The biaxial strain in the (0001) plane is sought at which the density of In2Au3SnBi3 (P3m1) comes to 10.277 g/cm³ (tolerance 0.009 g/cm³). Method: PBE in SIESTA 5.4.2. The search is restricted to the settings 0, +1, +2 and +3 %.

The first run, at +3 %, gives 10.219 g/cm³. The current value is too low. As stretching a crystal usually lowers its density, +2 % is the setting to try next. It gives 10.275 g/cm³. This matches 10.277 g/cm³ within the tolerance. The search ends after two runs.